We want to find, among 10 crystals of space group Fm-3m that contain oxygen, one with a density of 6.1 g/cm³, give or take 0.1 g/cm³. I calculate the density with AM05 in SIESTA 5.4.2 for one candidate after the other.

The mean atomic mass of each candidate is already known and is listed below.

| candidate | mean atomic mass (u) |
|---|---|
| Ba2TaAlO6 | 57.86 |
| Sr2TiSnO6 | 43.78 |
| NaZr2BiO6 | 51.04 |
| Ba2ZrHfO6 | 64.04 |
| TaAlPb2O6 | 71.83 |
| Ba2YNbO6 | 55.25 |
| Ca2TiSnO6 | 34.27 |
| NaLaZr2O6 | 44.03 |
| Ba2TiSnO6 | 53.72 |
| BaSrTi2O6 | 41.67 |

For crystals of space group Fm-3m that contain oxygen, earlier results suggest that the mean atomic mass and the density mostly rise together: a higher mean atomic mass tends to mean a higher density. I chose the candidates with this in mind. Starting with Ba2ZrHfO6, the result was 7.3 g/cm³. Too high, so the search moved to a lower mean atomic mass. The next candidate, Ba2YNbO6 with 55.25 u, gave 6.1 g/cm³. That matches the target of 6.1 g/cm³ within the tolerance, so this is the crystal I was looking for. It took two runs to find it.